This search seeks the biaxial strain in the (100) plane for which the volume per atom of Al3FeCo4 (P4/mmm) equals 11.919 Å³ within 0.020 Å³. All runs are MACE-MPA-0 calculations in MACE. Only the settings 0, +1, +2 and +3 % are available for calculation.

The search starts at 0 %, which gives 11.658 Å³. The last result was too low. The relevant physical fact is that stretching a crystal usually gives it more volume. Accordingly, +1 % was chosen next. This run gave 11.787 Å³. Drawing a straight line through the last two runs gives about +2.0 %. At +2 %, the nearest available setting, the result is 11.926 Å³. This is within the tolerance. The search is complete.